Search among films with (001) faces for a given surface energy

Which of 12 films with (001) faces has a surface energy of 0.28 J/m², within 0.07 J/m²? Candidates are calculated one at a time with PBE in GPAW 26.7.0.

The following mean nearest-neighbour distances come from earlier calculations on the candidates.

```
candidate     crystal structure    film  mean nearest-neighbour distance (Å)
ScSe(001)             rock salt  10.9 Å                                2.710
CuAuSn2(001)               Pnnm   6.6 Å                                2.713
MoSiGe(001)                Cmcm   4.6 Å                                2.546
W2MoSi6(001)               C222  19.9 Å                                2.530
YIn2N3(001)                Immm  10.0 Å                                2.269
RhRu(001)                  C2/m   9.2 Å                                2.625
MgO(001)              rock salt   8.5 Å                                2.117
Mg2ZnO3(001)               Immm  18.1 Å                                2.089
Al2O3(001)                 C2/m  16.5 Å                                1.792
AgBr(001)             rock salt   5.8 Å                                2.815
In(001)                     bcc  11.4 Å                                3.258
SrO(001)              rock salt  15.6 Å                                2.547
```

Among films with (001) faces, earlier results show that a larger mean nearest-neighbour distance mostly goes with a lower surface energy. This guides the choice of candidates.

Run 1: AgBr(001), giving 0.09 J/m². Next, with a smaller mean nearest-neighbour distance: ScSe(001) (2.710 Å), giving 0.29 J/m². This crystal is the match, found after two runs.